Task: among 10 crystals of space group Cm, find one with a minimum direct gap of 1.59 eV ± 0.09 eV. Candidates are calculated one by one with r2SCAN in VASP. The calculations used structures previously relaxed with PBEsol.

For every candidate the mean atomic mass is known beforehand. It is given below.

<table>
<tr><th>candidate</th><th>mean atomic mass (u)</th></tr>
<tr><td>YScIn2N4</td><td>52.44</td></tr>
<tr><td>Al2GaSb2As</td><td>73.69</td></tr>
<tr><td>AlGa3As2P2</td><td>55.99</td></tr>
<tr><td>HfTa2PbSe8</td><td>114.95</td></tr>
<tr><td>Ba2SrTi3O9</td><td>43.32</td></tr>
<tr><td>Ge2Bi2Te4Se</td><td>128.07</td></tr>
<tr><td>Al3GaIn2N6</td><td>38.70</td></tr>
<tr><td>ScAl3N4</td><td>22.74</td></tr>
<tr><td>Ga2PN</td><td>46.11</td></tr>
<tr><td>Y3Sc2Al3N8</td><td>34.35</td></tr>
</table>

The selection was guided by earlier results for crystals of space group Cm, according to which those with a higher mean atomic mass mostly have a smaller minimum direct gap. The first candidate is Al2GaSb2As. Its minimum direct gap comes out as 1.35 eV. To raise the value, AlGa3As2P2 is calculated (mean atomic mass 55.99 u, lower): 1.55 eV. This crystal is the one sought, and the search ends here.